# A search for a set density across crystals of the Cu3Au type that contain boron

The task is to find which of 9 crystals of the Cu3Au type that contain boron has a density of 5.08 g/cm³, within 0.20 g/cm³. We calculate the density one candidate at a time with PBE in VASP 6.6.1. We have the mean atomic mass for all candidates in advance, as listed here.

| candidate | mean atomic mass (u) |
|---|---|
| B3C | 11.1 |
| HfB3 | 52.7 |
| ZrB3 | 30.9 |
| B3Bi | 60.4 |
| NbB3 | 31.3 |
| BSe3 | 61.9 |
| Hf3B | 136.6 |
| RuB3 | 33.4 |
| B3P | 15.9 |

The choice draws on earlier results for crystals of the Cu3Au type that contain boron: where the mean atomic mass is higher, the density is mostly higher as well.

Starting with NbB3, we obtain 5.72 g/cm³.

The result exceeds the target. We move to a lower mean atomic mass and take B3P (15.9 u), which yields 3.44 g/cm³.

The linear estimate from the last two results points to a mean atomic mass near 27.0 u. We take ZrB3 (30.9 u), the nearest of those left, and get 5.09 g/cm³.

ZrB3 lands at 5.09 g/cm³, within tolerance, and ends the search after three runs.